# Finding the right strain along [0001] under uniaxial stress for a chosen volume per atom in CdSe (wurtzite)

At which strain along [0001] under uniaxial stress does the volume per atom of CdSe (wurtzite) reach 28.106 Å³, give or take 0.020 Å³? Calculations with PBEsol in GPAW can answer that. The choice is limited to the settings that can actually be calculated, namely 0, +1, +2 and +3 %.

To begin with, a run at 0 % gives 28.016 Å³. The value so far is too low. Since stretching a crystal usually gives it more volume, the next setting to try is +1 %, which gives 28.116 Å³. That is within the tolerance, so the search ends here after two runs.